**Finding the biaxial strain in the (010) plane that gives TiTaSi2 (P-6m2) its target density of states near the Fermi level**

The question for TiTaSi2 (P-6m2) is at which biaxial strain in the (010) plane its density of states near the Fermi level reaches 0.502 states/eV per atom, within 0.008 states/eV per atom. We are answering it with LDA calculations in SIESTA 5.4.2. Runs are only possible at -3.6, -2.4, -1.2 and 0 %.

Starting from 0 %, we get 0.409 states/eV per atom. A value that is too low from the very end of the range narrows things down to one side. Our next run therefore used -2.4 %, and it returned 0.517 states/eV per atom.

Between -2.4 % and 0 % the value crosses the target, so -1.2 % was next. It gives 0.478 states/eV per atom. We have run out of settings to try. -2.4 % and -1.2 % sit next to each other and their results straddle 0.502 states/eV per atom, but neither is close enough. The better of the two is -2.4 %, giving 0.517 states/eV per atom. A linear estimate places the target near -1.9 %.